The question addressed here is which pressure brings the lattice parameter a of ScInAsI (P-6m2) to 3.92 Å, to within 0.01 Å, and it is answered by a series of rev-vdW-DF2 calculations with VASP. The setup permits computations at 0, 1, 2 and 3 GPa, and no further settings are included in the series.

We begin at 0 GPa, where the calculation yields 4.00 Å. As the current result is too high and pressure usually shortens the lattice parameters, the search continues on the side this indicates, with 2 GPa. That run gives 3.92 Å. The target of 3.92 Å is thus met within the tolerance, which concludes the search.